**BaCaTi2O6 (Amm2): the biaxial strain in the (010) plane at which a target effective hole mass is reached**

For BaCaTi2O6 (Amm2), the biaxial strain in the (010) plane is to be found at which the effective hole mass comes to 1.18 mₑ, with a tolerance of 0.01 mₑ. The runs are done with PBEsol in VASP. The runs are restricted to -3, -1.5, 0 and +1.5 %.

At 0 %, a value of 1.28 mₑ is found in the first run.

The value is too high. Since the direction is not yet known, -3 % is tried next, and 1.18 mₑ is obtained. Since the tolerance is satisfied, the search stops at this point, after two runs.